Formation energy of crystals of four elements: search for a target value

To identify a crystal with a formation energy of −0.41 eV/atom (tolerance 0.10 eV/atom) among 13 crystals of four elements, candidates were calculated sequentially with PBEsol in the unnamed code. Values of volume per atom for each candidate, from earlier calculations, are listed below.

| candidate | volume per atom (Å³) |
|---|---|
| AlGa2In2As5 (I-4m2) | 24.8 |
| LuScAs2O8 (I-4m2) | 12.0 |
| Li3Cu3AsP (P3m1) | 13.3 |
| YSc2InN4 (I-4m2) | 12.3 |
| ZrHf2SiO8 (Pmm2) | 10.5 |
| Y3Sc4InN8 (Pmmm) | 12.6 |
| Mg2VGaP4 (I-4) | 21.8 |
| HfTiSn2O6 (I4mm) | 13.3 |
| SrTaNO2 (Ama2) | 12.9 |
| Cu2AuPd6Sn3 (Pmmm) | 15.5 |
| Ga2InSb2As (P3m1) | 28.6 |
| LaScIn2O6 (R32) | 13.2 |
| AlB3As3N (P3m1) | 13.4 |

For crystals of four elements, earlier results indicate that a larger volume per atom mostly goes with a higher formation energy. The next candidate is chosen on this basis. For AlB3As3N, the first candidate, the calculated formation energy is 0.28 eV/atom. Too high. Moving to a smaller volume per atom, the next run is ZrHf2SiO8 (volume per atom 10.5 Å³), with a result of −3.04 eV/atom. The linear estimate is a volume per atom of about 12.8 Å³. Among the candidates not yet calculated, SrTaNO2 is closest with 12.9 Å³. It gives −2.50 eV/atom. Since the value is below the target, Li3Cu3AsP is chosen next for its larger volume per atom of 13.3 Å³. It yields −0.37 eV/atom. This crystal is the one sought, and the search ends.